This memo reports a search among 10 sheets that contain sulfur for one with a minimum direct gap of 0.4 eV, to within 0.1 eV. Candidates are calculated one after another with rev-vdW-DF2 using VASP. For each candidate, the mean nearest-neighbour distance is already known from earlier calculations:

```
candidate                   form  mean nearest-neighbour distance (Å)
Pb4Te2SeS           single layer                               2.9388
SnBiSbS4   turned 180°, S over S                               2.7834
W3Se2S4                 2 layers                               2.4426
CdSnP2S6            single layer                               2.1991
W2TeSe2S                2 layers                               2.5130
GaInS2        parallel, S over S                               2.4491
HfSn2S6                 2 layers                               2.5682
As2S3                   2 layers                               2.2938
Ga4Se3S                 2 layers                               2.4302
Sb2S3                   3 layers                               2.7230
```

For sheets that contain sulfur, earlier results link a larger mean nearest-neighbour distance to a smaller minimum direct gap in most cases. The choice of candidates follows that trend.

1. Starting with SnBiSbS4 gives a minimum direct gap of 0.8 eV.
2. Next, Pb4Te2SeS, picked for its larger mean nearest-neighbour distance of 2.9388 Å because the last value was too high. It returns 0.5 eV.

The crystal meets the requirement, so no further candidates are checked. Total: two runs.